**Search among point defects in crystals that contain oxygen for a set substitution energy**

Search among 16 point defects in crystals that contain oxygen for a substitution energy of 3.4 eV, tolerance 0.2 eV. Method: MACE-MPA-0 in MACE 0.3.16, one candidate per run. The table lists the change in volume per atom for each candidate, from earlier calculations.

```
candidate  crystal structure                      defect  change in volume (%)
Lu2TaNbO8                 P2  Br-doped, cell of 24 atoms                12.878
Lu3GaO6                  R-3  Cd-doped, cell of 40 atoms                 2.385
NbAlO4                  Pbcn   N-doped, cell of 48 atoms                 0.507
Mg4SiGeO8               Ima2  Ag-doped, cell of 28 atoms                 3.376
NaLaSeO                  R3m  Cl-doped, cell of 52 atoms                -0.804
Sr2SnO4                 Cmce  Ga-doped, cell of 28 atoms                -1.522
SrRuO3                  Imma  Ca-doped, cell of 30 atoms                -0.949
BaTiO3                  Amm2  La-doped, cell of 30 atoms                -2.238
ZrTiPb2O6               P4mm  Bi-doped, cell of 40 atoms                -0.234
TiP2O7                  Pa-3  Si-doped, cell of 40 atoms                 0.537
AlInCu2O4               P2/m  Cl-doped, cell of 32 atoms                 2.129
BaIn2O4               P2_1/m  Tl-doped, cell of 28 atoms                 1.216
YNbO4                   P2/c   N-doped, cell of 24 atoms                 0.289
MgZn5O6                   Cm  Cu-doped, cell of 36 atoms                -0.035
MgGa2O4                 Imma  Zn-doped, cell of 28 atoms                 0.739
MgRh2O4               spinel  Sb-doped, cell of 28 atoms                 3.723
```

Earlier results on point defects in crystals that contain oxygen are used here. In that group, the substitution energy is mostly higher where the change in volume per atom is larger.

Start: Si-doped TiP2O7, with a substitution energy of -0.6 eV. Too low, so we look for a larger change in volume per atom. Sb-doped MgRh2O4 has 3.723 %. It gives 4.4 eV. Linear estimate from the last two results: change in volume per atom near 3.086 %. Closest remaining candidate: Ag-doped Mg4SiGeO8, at 3.376 %. Result: 6.3 eV. The result for Ag-doped Mg4SiGeO8 moved away from the target, against the rule of thumb. The change in volume per atom does not decide alone. The search continues. Being too high, the result pointed to a crystal with a smaller change in volume per atom. That was Zn-doped MgGa2O4, at 0.739 %, with a result of 2.2 eV. By a straight line through the last two results, the target lies near 1.511 % in change in volume per atom. Tl-doped BaIn2O4 is closest at 1.216 %. It gives 2.2 eV. Too low. We choose Cd-doped Lu3GaO6, with a larger change in volume per atom of 2.385 %. It gives 3.5 eV. This is the crystal in question, and the search is done.